# Solution: tuning the mean nearest-neighbour distance of Ba2ScTaO6 (Pmm2) through the strain along [100] under uniaxial stress

Problem: at which strain along [100] under uniaxial stress does the mean nearest-neighbour distance of Ba2ScTaO6 (Pmm2) reach 2.1476 Å, within 0.0020 Å? I answer this with r2SCAN calculations in VASP. Only the following settings can be computed: -3, -1.5, 0, +1.5 and +3 %.

Starting at 0 %, I get 2.1604 Å. So far the value is too high. From physics, stretching a crystal usually moves its atoms apart. I therefore continue with -1.5 %, and the result is 2.1484 Å. The result lies within the tolerance, and I end the search.